This memo sets out a search for the strain along the line at right angles to a shortest lattice vector under uniaxial stress giving ScTeCl (single layer) a minimum direct gap of 2.244 eV within 0.004 eV, using PBE calculations in Quantum ESPRESSO. Relaxed structures from LDA served as the starting point for these calculations. Runs are limited to 0, +1.2, +2.4 and +3.6 %, and no intermediate settings are available.

We began at 0 %, which gives 2.163 eV. Starting from an extreme setting produced a value that is too low, so every remaining candidate lies on the opposite side. Running +1.2 % next yields 2.192 eV. A straight line through the last two runs reaches the target at about +3.4 %. The nearest available setting is +3.6 %, which gives 2.245 eV. That is close enough to the target, and the search stops at this point.